The task is to find the biaxial strain in the (100) plane at which the volume per atom of Al2NiCu (P4/mmm) reaches 12.736 Å³, within 0.009 Å³. Each run is a PBE calculation in VASP 6.6.1. The set of permitted settings is limited to -1, -0.5, 0, +0.5 and +1 %.

The first run, at 0 %, gives 12.684 Å³. The current value is too low. Since stretching a crystal usually gives it more volume, the next run uses +0.5 %, which gives 12.742 Å³. This value is close enough to the target, and the search stops here. An interpolation between the runs puts the exact target of 12.736 Å³ near +0.448 %.